This search looks for the biaxial strain in the (001) plane at which the band gap of In5S5Cl (P2_1/m) comes to 1.13 eV, within 0.01 eV. Each run uses PBE in VASP 6.6.1. Only the values 0, +0.75, +1.5 and +2.25 % can be sampled in the calculations.

A first run at 0 % yields 1.22 eV.

Run one used the outermost setting, and the value came out too high. The remaining settings are all on one side. The search moved to +1.5 %. This run gave 1.16 eV.

The last two runs, joined by a straight line, point to about +2.25 %. At +2.25 %, the nearest available setting, the result is 1.13 eV.

This result lies close enough to the target of 1.13 eV. The search stops after three runs.